We screen 8 crystals of space group Pnc2 that contain oxygen for a density of 7.35 g/cm³, with a tolerance of 0.10 g/cm³. Each calculation uses SevenNet-0 in SevenNet and treats a single candidate. The table below lists the known mean atomic mass of each candidate.

```
candidate,mean atomic mass (u)
TaAlO4,45.32
GeSnO4,42.56
ZrHfO4,55.62
HfSnO4,60.20
HfGeO4,52.52
SiGeO4,27.45
TiGeO4,30.75
ZrTiO4,33.85
```

The choice of candidates follows a trend in earlier results for crystals of space group Pnc2 that contain oxygen. There, a higher mean atomic mass mostly comes with a higher density.

The first candidate is ZrTiO4. Its density comes out as 4.76 g/cm³.

The result undershoots. A higher mean atomic mass should help, so we take ZrHfO4 (55.62 u). It returns 7.28 g/cm³.

This crystal is therefore the one sought, and the search ends.